Finding a crystal with the wanted band gap among crystals of space group Pm

Out of 15 crystals of space group Pm, I wanted one whose band gap came to 1.861 eV within 0.200 eV. I ran HSE06 calculations in VASP, one candidate after another. All structures had been relaxed with PBE first, and the calculations here were done on those. The mean atomic mass of each candidate was already known and is listed below.

```
candidate       mean atomic mass (u)
TaNbS5                            62
BaSrTi2O6                         42
Li4MnFe3As4O16                    29
Al3Ga3Sb4As2                      77
TaNbSe5                           96
K2PH4N                            16
Mn2ZnCdSe4                        75
AlInSbAs                          85
Y2AlGa3In2N8                      47
Al12Sb2As9P                       53
Zr2HfTiO8                         45
MgZnO2                            30
In8As7P                           92
Si3Ge3N8                          30
Al4SbAs2P                         51
```

Earlier results for crystals of space group Pm showed that those with a higher mean atomic mass mostly had a smaller band gap, so I used that to guide the choice.

I started with Li4MnFe3As4O16, which gave 2.438 eV. That was too high, so I took a crystal with a higher mean atomic mass next: Zr2HfTiO8, with a mean atomic mass of 45 u. It gave 4.595 eV. The step to Zr2HfTiO8 led away from the target, against expectation, so the mean atomic mass did not tell the whole story. The search continued. Since the value was too high, I went for AlInSbAs, with a higher mean atomic mass of 85 u. It came out at 0.701 eV. A linear estimate from the previous two results put the target at a mean atomic mass near 73 u. Next was Mn2ZnCdSe4, whose mean atomic mass of 75 u was the closest left, and it came out at 1.521 eV. The result was below the target, so the next candidate needed a lower mean atomic mass. I chose TaNbS5 (62 u), which gave 0.000 eV. The step to TaNbS5 led away from the target, against expectation, so the mean atomic mass did not tell the whole story. The search continued. Since the value was too low, I went for Y2AlGa3In2N8, with a lower mean atomic mass of 47 u. It came out at 1.944 eV. That matched the target of 1.861 eV within the tolerance, which made this crystal the answer.